Among 12 crystals of space group P-62m, we look for one whose band gap comes to 1.89 eV, with a tolerance of 0.20 eV. We compute the band gap candidate by candidate, using HSE06 in VASP 6.6.1. The calculations use crystal structures that we relax beforehand with r2SCAN.

The following table gives the mean atomic mass for each candidate, which is known before the search.

| candidate | mean atomic mass (u) |
|---|---|
| Cu2Ge | 66.57 |
| TiO | 31.93 |
| K5AgSe3 | 60.03 |
| Mg4AsBr5 | 57.17 |
| Ca2H3NO6 | 16.10 |
| K5NaSe3 | 50.60 |
| Mg4AsBr3Cl2 | 48.28 |
| Sr2H3NO6 | 24.02 |
| Mg4AsCl5 | 34.94 |
| Y3VO6 | 41.37 |
| Mg2Ge | 40.41 |
| Ba2H3NO6 | 32.31 |

For crystals of space group P-62m, earlier results link a higher mean atomic mass to a smaller band gap in most cases, and this guides the choice. Our first calculation treats Cu2Ge and gives a band gap of 0.00 eV. Because the result is too low, we move to a lower mean atomic mass and choose K5NaSe3 (50.60 u). Its result is 2.00 eV. That is close enough to 1.89 eV, and the search ends with this crystal.